To identify which of 9 crystals of space group Pnma had a melting point of 1267.8 K within 40.0 K, the candidates were calculated individually with PBEsol in VASP. A machine-learned potential gave a first melting point, which was then corrected to PBEsol.

Previously calculated values of the formation energy for the candidates were as follows.

| candidate | formation energy (eV/atom) |
|---|---|
| NiGe | -0.37 |
| GaAu | -0.25 |
| YPt | -1.23 |
| AlAu | -0.43 |
| AuSn | -0.20 |
| YNi | -0.43 |
| LaSi | -0.78 |
| NiSi | -0.59 |
| AlNi | -0.58 |

Among crystals of space group Pnma, a higher formation energy had been found mostly to go with a lower melting point in earlier results. The search made use of this trend.

Starting with NiGe, the calculation gave 1112.7 K. As the value fell short of the target, the next candidate was AlAu, whose formation energy was lower at -0.43 eV/atom. The result was 869.0 K. Against the expected tendency, AlAu gave a value further from the target, so the formation energy could not account for everything. To raise the result, a candidate with a lower formation energy was selected, namely LaSi (-0.78 eV/atom). It gave 1649.0 K. A straight line through the last two results put the target at a formation energy of about -0.61 eV/atom. Of the candidates left, NiSi came nearest, at -0.59 eV/atom, and it gave 1258.2 K. This crystal matched the target of 1267.8 K, and the search ended after four runs.